Using VASP with PBE+D3(BJ), we screen 10 crystals with the zinc-blende structure one by one for a band gap of 0.59 eV within 0.10 eV. From earlier calculations, the candidates have the following mean nearest-neighbour distances:

| candidate | mean nearest-neighbour distance (Å) |
|---|---|
| CdS | 2.539 |
| BiSe | 2.904 |
| HgS | 2.566 |
| GaSb | 2.655 |
| BN | 1.562 |
| GaAs | 2.460 |
| MgO | 1.977 |
| CuBr | 2.437 |
| CdSe | 2.651 |
| BP | 1.951 |

For crystals with the zinc-blende structure, earlier results link a larger mean nearest-neighbour distance mostly to a smaller band gap. This guides the selection.

We start with BiSe, whose band gap comes out as 0.00 eV. This is too low, so a crystal with a smaller mean nearest-neighbour distance follows: CdSe (2.651 Å), giving 0.57 eV. This crystal meets the target of 0.59 eV, ending the search after two runs.